The task: find the strain along [001] under uniaxial stress at which Fe3CoNiPd (Amm2) has a mean nearest-neighbour distance of 2.4838 Å, give or take 0.0006 Å. Calculations with PBEsol, run in the unnamed code, will answer it. For this question, the allowed settings are -1.5, -0.75, 0, +0.75 and +1.5 %. A run at any other setting is not possible.

To begin, a run at −1.5 % yields 2.4752 Å.

So far the value is too low. Since stretching a crystal usually moves its atoms apart, the next setting should lie on the side this points to, so we try 0 %. It gives 2.4839 Å.

That is within the tolerance of the target, so the search is finished.

If we interpolate between the runs, the setting for exactly 2.4838 Å comes out at about −0.017 %.